### CoRuSi4 (P4/mmm): the pressure required for a prescribed density

Calculations at the MACE-MPA-0 level in MACE 0.3.16 were used to locate the pressure at which CoRuSi4 (P4/mmm) attains a density of 5.87 g/cm³, to within 0.02 g/cm³. Runs can be carried out only at 0, 4, 8 and 16 GPa, with no intermediate settings.

The first run, at 0 GPa, gives 5.41 g/cm³. With the current value too low, the choice of the next setting follows from the fact that pressure raises the density. Accordingly, 4 GPa is calculated next and yields 5.53 g/cm³.

From a straight line through the last two points, the target should lie at roughly 15.3 GPa. The run at 16 GPa, the nearest setting available, yields 5.86 g/cm³. The value is within the tolerance, which ends the search.